One candidate at a time, r2SCAN+D3(BJ) calculations in VASP are used to find which of 16 lead-doped crystals reaches a change in volume per atom of 5.8 %, to within 0.3 %. From earlier calculations, the distance to the site's neighbours is available for every candidate. These values are tabulated below.

<table>
<tr><th>candidate</th><th>crystal structure</th><th>defect</th><th>mean distance to neighbours (Å)</th></tr>
<tr><td>BiSBr</td><td>Pnma</td><td>Pb-doped, cell of 24 atoms</td><td>2.887</td></tr>
<tr><td>BiSI</td><td>Pnma</td><td>Pb-doped, cell of 24 atoms</td><td>2.828</td></tr>
<tr><td>Sb2Te2Se</td><td>R-3m</td><td>Pb-doped, cell of 35 atoms</td><td>3.108</td></tr>
<tr><td>PtSe2</td><td>CdI2 type</td><td>Pb-doped, cell of 27 atoms</td><td>2.752</td></tr>
<tr><td>AlGaIn2O6</td><td>R3</td><td>Pb-doped, cell of 40 atoms</td><td>2.266</td></tr>
<tr><td>Bi3Te2S</td><td>P-3m1</td><td>Pb-doped, cell of 36 atoms</td><td>3.194</td></tr>
<tr><td>ScAlSe3</td><td>P3m1</td><td>Pb-doped, cell of 35 atoms</td><td>2.827</td></tr>
<tr><td>Bi3SbTe3Se3</td><td>Cm</td><td>Pb-doped, cell of 30 atoms</td><td>3.131</td></tr>
<tr><td>SbBr3</td><td>R-3</td><td>Pb-doped, cell of 32 atoms</td><td>3.018</td></tr>
<tr><td>BiS2</td><td>C2/m</td><td>Pb-doped, cell of 36 atoms</td><td>2.911</td></tr>
<tr><td>BiBr3</td><td>C2/m</td><td>Pb-doped, cell of 32 atoms</td><td>2.882</td></tr>
<tr><td>BaSnF4</td><td>P4/nmm</td><td>Pb-doped, cell of 24 atoms</td><td>2.324</td></tr>
<tr><td>SbI3</td><td>R-3</td><td>Pb-doped, cell of 32 atoms</td><td>3.183</td></tr>
<tr><td>InSe</td><td>R3m</td><td>Pb-doped, cell of 28 atoms</td><td>2.868</td></tr>
<tr><td>GaIn3Se4</td><td>P3m1</td><td>Pb-doped, cell of 32 atoms</td><td>2.844</td></tr>
<tr><td>Ga4TeSe2S</td><td>P3m1</td><td>Pb-doped, cell of 32 atoms</td><td>2.713</td></tr>
</table>

Among lead-doped crystals, earlier results indicate that a larger distance to the site's neighbours mostly goes with a smaller change in volume per atom. The choice of candidates was guided by this.

First run, Pb-doped BiSI: change in volume per atom -0.3 %.

Too low. Next is Pb-doped AlGaIn2O6, whose distance to the site's neighbours is smaller (2.266 Å). Result: 6.0 %.

This matches the target within the tolerance, and the search ends with this crystal.